I want to find the biaxial strain in the (010) plane at which Ir2RuWO8 (Cmmm) has a strain normal to the plane of 0.475 %, within 0.050 %. For this I use PBE in SIESTA. For this question I work with the settings -1, -0.5, +0.5 and +1 % only, because those are the ones at which a run can be done.

At -0.5 % I obtain 0.231 %.

So far the result is too low, and I know that a crystal that is stretched in a plane usually gets thinner across it. That points me to -1 %. It gives 0.486 %.

This is close enough to the target of 0.475 %, and the search ends after two runs.